The task: find the strain along [1-100] under uniaxial stress at which KNO3 (R3m) has a volume per atom of 16.74 Å³, to within 0.01 Å³. We compute with PBE in VASP. Only 0, +1, +2 and +3 % are available as settings for the runs.

At 0 %, the first calculation yields 16.60 Å³.

The current result is too low. We use the fact that stretching a crystal usually gives it more volume and choose +1 % as the next setting. This run gives 16.64 Å³.

Through the last two results, a straight line hits the target near +3.5 %. At +3 %, the nearest setting we can use, we get 16.74 Å³.

The result meets the target 16.74 Å³ within the tolerance, and we stop here after three runs.